To find the strain along [111] under uniaxial stress for which the band gap of In2Ge2O7 (Fd-3m) is 2.71 eV (within 0.01 eV), I ran a series of HSE06@PBE calculations in GPAW 26.7.0. Before these calculations, I relaxed all structures with PBE. Only -1.2, 0, +1.2 and +2.4 % can be used as settings.

The first run, at 0 %, gives 2.68 eV. Because the result is too low and a single point gives no direction, the next run was at +1.2 %. It yields 2.64 eV. Drawing a straight line through the two most recent results puts the target at roughly −0.9 %. The nearest setting I can use is −1.2 %. It gives 2.71 eV. The value is within the tolerance, so the search was complete after three runs.